This section searches for the pressure that gives ScAgF4 (P4/mmm) a minimum direct gap of 2.383 eV, within 0.020 eV, using PBEsol in VASP. The available settings are 0, 4, 8 and 16 GPa. Calculations at any other setting cannot be requested.

The first run, at 8 GPa, gives 2.135 eV. The result lies below the target. A second run at 4 GPa is needed to find the direction, and it gives 2.254 eV. A linear estimate based on the last two runs points to about -0.3 GPa. At 0 GPa, the closest setting available, we obtain 2.383 eV. With that, the target is reached within the tolerance and the workflow stops.